So for TaCu3Te4 (P-43m), we're looking for the share of Te replaced by Se where the density comes out at 7.293 g/cm³, within 0.040 g/cm³. The runs are PBEsol, done in VASP 6.6.1. Runs are possible at 0, 25, 50, 75 and 100 %. That's the full list.

The first run is at 25 %, and it gives 7.080 g/cm³.
We're below the target. Which way to move? One run can't say. So we try 0 %, and get 7.269 g/cm³.
That is inside the tolerance. We end the search after two runs.